Question: which of 11 crystals of two elements has a Young's modulus of 304.78 GPa, within 10.00 GPa? Young's modulus was calculated one candidate at a time with LDA in the unnamed code. Each candidate already has a calculated volume per atom from earlier work. These are the values:

| candidate | structure | volume per atom (Å³) |
|---|---|---|
| WN | NiAs type | 9.8 |
| BN | P-6m2 | 8.7 |
| Mg2Si | antifluorite | 20.4 |
| MoSn2 | P6_222 | 18.7 |
| VB | rock salt | 9.3 |
| AuPt | WC type | 15.7 |
| CrN | rock salt | 7.9 |
| LiAg7 | Fm-3m | 15.7 |
| PdAs2 | C2/c | 18.8 |
| MoO3 | ReO3 type | 13.3 |
| Si11Sn | R3 | 20.6 |

In crystals of two elements, the volume per atom and Young's modulus have mostly moved in opposite directions in earlier results: a larger volume per atom, a lower Young's modulus. That is used to pick the next candidate.

WN first: 667.23 GPa.

Since the value is too high, a larger volume per atom is needed. Mg2Si, with 20.4 Å³, gives 113.61 GPa.

That is below target. Next is LiAg7, with a smaller volume per atom of 15.7 Å³. Result: 107.62 GPa.

Contrary to the rule of thumb, LiAg7 lands further from the target, so more than volume per atom matters. Since the value is too low, a smaller volume per atom is needed. MoO3, with 13.3 Å³, gives 309.39 GPa.

Within tolerance: MoO3 gives 309.39 GPa. Total: four runs.